For Ba2PbO4 (I4/mmm), we are looking for the share of O replaced by Cl that gives a lattice parameter c of 13.2429 Å within 0.0100 Å. Each run is a PBEsol calculation in GPAW 26.7.0. The available settings are 0, 5, 12.5 and 25 %, and nothing in between can be run.

The first run, at 0 %, gives 13.2119 Å. A value that is too low from the very end of the range narrows things down to one side. Our next run therefore used 12.5 %, and it returned 13.2738 Å. A straight line through the last two runs reaches the target at about 6.3 %. The nearest setting we can use is 5 %, which gives 13.2615 Å. Between the neighbouring settings 0 % and 5 % lies the target of 13.2429 Å, and neither result lands within the tolerance. The nearest is 5 % at 13.2615 Å. For reference, a straight line through both results hits 13.2429 Å at about 3.1 %.